**Finding a crystal with a wanted Young's modulus among crystals of space group Cm that contain carbon**

This search goes through 14 crystals of space group Cm that contain carbon to find one with a Young's modulus of 83.50 GPa, within 10.00 GPa. The Young's modulus is calculated with PET-OMat-S in UPET 0.3.1, one candidate at a time.

From earlier calculations we already know the formation energy of each candidate. The table lists them.

```json
[
  {"candidate": "Si7Ge8C", "formation energy (eV/atom)": 0.1291},
  {"candidate": "VSi5SnC5", "formation energy (eV/atom)": 0.2030},
  {"candidate": "Hf2Ta2NbCN4", "formation energy (eV/atom)": -1.2234},
  {"candidate": "ZrTi6C2N5", "formation energy (eV/atom)": -1.5289},
  {"candidate": "Si6SnC", "formation energy (eV/atom)": 0.2067},
  {"candidate": "Si2Ge2PbC", "formation energy (eV/atom)": 0.4538},
  {"candidate": "HfTaSi8C10", "formation energy (eV/atom)": -0.1138},
  {"candidate": "TiSiC2", "formation energy (eV/atom)": -0.1087},
  {"candidate": "Si5GeSnC3", "formation energy (eV/atom)": 0.2600},
  {"candidate": "Zr2Hf2CN3", "formation energy (eV/atom)": -1.6397},
  {"candidate": "Si2SnC3", "formation energy (eV/atom)": 0.2070},
  {"candidate": "TiTa3Nb2C3", "formation energy (eV/atom)": -0.6016},
  {"candidate": "Nb3CrC2N2", "formation energy (eV/atom)": -0.5019},
  {"candidate": "Si9SnC2", "formation energy (eV/atom)": 0.2288}
]
```

Earlier results for crystals of space group Cm that contain carbon show that those with a higher formation energy mostly have a lower Young's modulus. We can use this to guide the choice. First on the list is Zr2Hf2CN3, which gives a Young's modulus of 362.93 GPa. That is too high, so next is a crystal with a higher formation energy: VSi5SnC5, at 0.2030 eV/atom. It gives 270.61 GPa. The value lies above the target. A crystal with a higher formation energy is therefore next: Si2Ge2PbC, whose formation energy is 0.4538 eV/atom. It gives 83.13 GPa. This crystal matches the target, which ends the search after three runs.